Among 11 crystals that contain cadmium, the aim is to find one whose minimum direct gap is 1.598 eV, within 0.080 eV. Each candidate is calculated in turn with revPBE using GPAW 26.7.0. The geometries come from an earlier relaxation with r2SCAN.

Already available for all candidates is the mean atomic mass, listed here:

| candidate | structure | mean atomic mass (u) |
|---|---|---|
| CdSnSe2 | P-4m2 | 97.3 |
| Cd5Hg3Te8 | Pm | 136.5 |
| CdPbSe2 | P-4m2 | 119.4 |
| MgZn2CdS4 | Amm2 | 49.5 |
| MgCdSiGeO6 | R3 | 33.3 |
| CdZnS2 | P3m1 | 60.5 |
| MgCdSeS | Pmm2 | 61.9 |
| CdCO3 | R-3c | 34.5 |
| Cd4P6ICl | C2 | 66.5 |
| MgCdSeS | P3m1 | 61.9 |
| MgCdWGeO6 | R3 | 48.9 |

For crystals that contain cadmium, earlier results suggest that the minimum direct gap is mostly smaller where the mean atomic mass is higher. The choice of candidates follows this trend. The calculation for MgCdSiGeO6, the first candidate, gives 2.846 eV. Since the value is too high, the search turns to a higher mean atomic mass, choosing Cd4P6ICl (66.5 u). It gives 1.630 eV. With this result the target is met, and the search among the crystals is complete.